## Search over biaxial strain in the (0001) plane for a target volume per atom in Al5As2P3 (R3m)

The question is at which biaxial strain in the (0001) plane the volume per atom of Al5As2P3 (R3m) reaches 22.4 Å³, within 0.1 Å³. Calculations with PBEsol in VASP answer it. Runs are available only at 0, +1.5, +3 and +4.5 %.

The search starts at +4.5 %. The result is 22.9 Å³. So far the result is too high. Because stretching a crystal usually gives it more volume, the search moved to +1.5 %. That run gave 21.9 Å³. A linear estimate from the last two runs puts the target near +3.0 %. The closest setting is +3 %, which gives 22.4 Å³. The search finished after three runs. The last result is within the tolerance.